Task: find the biaxial strain in the (100) plane at which the volume per atom of YTaO4 (P2/c) reaches 11.98 Å³, within 0.05 Å³. Each trial is an LDA calculation in SIESTA. You may choose from -3, -1.5, 0, +1.5 and +3 %, and no other settings are possible.

The search begins at 0 %, which gives 11.75 Å³. So far the result is too low, and it is known that stretching a crystal usually gives it more volume. The search therefore continues with +1.5 % and obtains 11.98 Å³. With this, the result is within the tolerance and we stop after two runs.